Which of these 11 films with (11-20) faces has a surface energy of 1.36 J/m², to within 0.04 J/m²? We find out by calculating candidates one after another with EAM in LAMMPS 22 Jul 2025. For each candidate, the mean nearest-neighbour distance from earlier calculations is listed below.

```
candidate,crystal structure,film,mean nearest-neighbour distance (Å)
Ag(11-20),R-3m,5.7 Å,2.793
Ag3Pd(11-20),P-6m2,4.2 Å,2.732
CoNiPd(11-20),P3m1,5.2 Å,2.487
Al2NiAg(11-20),R3m,8.6 Å,2.616
FeCo(11-20),R-3m,8.9 Å,2.470
TiAl4(11-20),R-3m,8.8 Å,2.745
AlCuAg(11-20),R3m,4.3 Å,2.604
FeCoNi(11-20),P3m1,6.2 Å,2.462
AgAu2Pd(11-20),P-6m2,7.2 Å,2.720
Al5Ni2(11-20),R-3m,7.1 Å,2.511
Cu3Au(11-20),R-3m,8.1 Å,2.521
```

For films with (11-20) faces, earlier results point to a trend: as the mean nearest-neighbour distance goes up, the surface energy mostly goes down. So a larger mean nearest-neighbour distance suggests a lower surface energy, and we pick accordingly.

1. For the first candidate, Ag(11-20), the surface energy is 1.07 J/m².
2. Below target, so on to AgAu2Pd(11-20), where the mean nearest-neighbour distance is smaller (2.720 Å). It gives 1.27 J/m².
3. Since the value is too low, we try Al2NiAg(11-20), which has a smaller mean nearest-neighbour distance of 2.616 Å. Result: 1.17 J/m².
4. The result for Al2NiAg(11-20) moved away from the target, against the rule of thumb, so mean nearest-neighbour distance is clearly not the whole story. We carry on. Since the value is too low, we try Al5Ni2(11-20), which has a smaller mean nearest-neighbour distance of 2.511 Å. Result: 1.35 J/m².

That matches the target of 1.36 J/m², and the search ends with this crystal.